To find, among 10 zinc vacancies, the one with a defect formation energy of 5.37 eV, within 0.10 eV, I calculated the candidates one by one using PBE in the unnamed code.

Each candidate's outward shift of the neighbours was already available from earlier calculations, and the table below lists them.

| candidate | crystal structure | defect | mean outward shift of neighbours (Å) |
|---|---|---|---|
| Zn4Cd3HgSe8 | R3m | Zn vacancy (site 2 of 2), cell of 31 atoms | −0.06 |
| ZnO | wurtzite | Zn vacancy, cell of 35 atoms | 0.22 |
| ZnCdTe2 | R3m | Zn vacancy, cell of 27 atoms | −0.08 |
| ZnCr2O4 | I4_1/amd | Zn vacancy, cell of 27 atoms | 0.10 |
| Zn3Ag3Ge2 | Pmm2 | Zn vacancy (site 2 of 2), cell of 31 atoms | −0.06 |
| Mg2ZnCdTe4 | P1 | Zn vacancy (site 1 of 2), cell of 31 atoms | −0.04 |
| Mg2ZnCdO4 | Cm | Zn vacancy, cell of 31 atoms | 0.27 |
| MgZn2S3 | R3m | Zn vacancy (site 2 of 4), cell of 35 atoms | 0.09 |
| Zn3Cd2SeS4 | R3m | Zn vacancy (next to 4 S), cell of 39 atoms | 0.07 |
| MgZn5O6 | Cm | Zn vacancy (site 2 of 5), cell of 35 atoms | 0.26 |

Earlier results for zinc vacancies show that those with a larger outward shift of the neighbours mostly have a higher defect formation energy, and I used this to guide the choice. My first choice was the Zn vacancy in MgZn2S3, and its defect formation energy turned out to be 4.33 eV. To bring the value up, the next candidate needed a larger outward shift of the neighbours, so I took the Zn vacancy in ZnO (0.22 Å), which gave 5.25 eV. A straight line through the last two results puts the target at an outward shift of the neighbours of about 0.24 Å. Of the crystals left, the Zn vacancy in MgZn5O6 comes nearest, at 0.26 Å, and it gave 5.38 eV. This is therefore the crystal the search was meant to find, reached after three runs.